# Selection from crystals that contain yttrium by elastic constant C44

Among 8 crystals that contain yttrium, an elastic constant C44 of 30 GPa (tolerance 4 GPa) is sought. Each candidate is calculated in turn with PBEsol using ABINIT. Previously calculated formation energy for each candidate:

| candidate | formation energy (eV/atom) |
|---|---|
| YGaN2 (P3m1) | -0.941 |
| YN (rock salt) | -1.890 |
| YGaN2 (P-4m2) | -0.909 |
| YScInN3 (P3m1) | -1.248 |
| YScInN3 (I4mm) | -1.227 |
| YScN2 (P3m1) | -1.796 |
| YAlO3 (cubic perovskite) | -3.313 |
| YAlN2 (P3m1) | -1.348 |

Trend from earlier results, limited to crystals that contain yttrium: higher formation energy, mostly lower elastic constant C44. Candidates are picked accordingly.

Starting with YN gives an elastic constant C44 of 126 GPa.

Since the value is above the target, a candidate with a higher formation energy follows: YGaN2 (P-4m2), at -0.909 eV/atom. Result: 27 GPa.

This is the crystal that was looked for, after two runs.